Among 9 crystals of two elements, a crystal with a minimum direct gap of 8.3 eV ± 0.1 eV is sought. Candidates are calculated one after another using SIESTA 5.4.2 at the vdW-DF-C09 level.

The mean atomic mass of each candidate is already known and is listed below.

| candidate | mean atomic mass (u) |
|---|---|
| BN (wurtzite) | 12.4 |
| TiO2 (Pa-3) | 26.6 |
| In2O3 (P-3m1) | 55.5 |
| MoSe2 (P6_3/mmc) | 84.6 |
| HfO2 (I4_1/amd) | 70.2 |
| Si3N4 (P6_3/m) | 20.0 |
| ZrS2 (CdI2 type) | 51.8 |
| AlN (wurtzite) | 20.5 |
| ZrO2 (P2_1/c) | 41.1 |

Among crystals of two elements, a higher mean atomic mass has mostly been found together with a smaller minimum direct gap in earlier results, and the search is guided accordingly. Starting with In2O3, a value of 0.6 eV was obtained. To bring the value up, the next pick had a lower mean atomic mass. It was BN, whose mean atomic mass was 12.4 u, and the result was 8.3 eV. The target is met by BN, at 8.3 eV. The search required two runs.